The goal is the biaxial strain in the (100) plane that brings the density of ZrNbO4 (P-4m2) to 6.088 g/cm³, within 0.006 g/cm³. We calculate with PBE in VASP. The data set contains runs at 0, +0.5, +1 and +1.5 % only.

A first run at 0 % returns 6.165 g/cm³. So far the result is too high. Because stretching a crystal usually lowers its density, the next run uses +0.5 % and obtains 6.126 g/cm³. Drawing a straight line through the last two results, we expect the target at about +0.99 %. The run at +1 %, the nearest option, yields 6.087 g/cm³. This lies within the tolerance, so the search stops.

Here, in chronological order, are all the runs covered above.

\begin{tabular}{lr}
\hline
strain (\%) & density (g/cm³) \\
\hline
0 & 6.165 \\
0.5 & 6.126 \\
1 & 6.087 \\
\hline
\end{tabular}